Search over biaxial strain in the (110) plane for a set volume per atom in Cs2RbF3 (I4/mmm)

We want the biaxial strain in the (110) plane that brings the volume per atom of Cs2RbF3 (I4/mmm) to 26.648 Å³, give or take 0.070 Å³. Calculations with PBE, run in the unnamed plane-wave code, are used to find it. Worth bearing in mind that runs are limited to -1.2, 0, +1.2 and +2.4 %.

We begin at 0 %, which gives 27.098 Å³. Current result too high. Physically, stretching a crystal usually gives it more volume. That points towards −1.2 %, which returns 26.658 Å³. This meets the target of 26.648 Å³ to within the tolerance, and the search ends.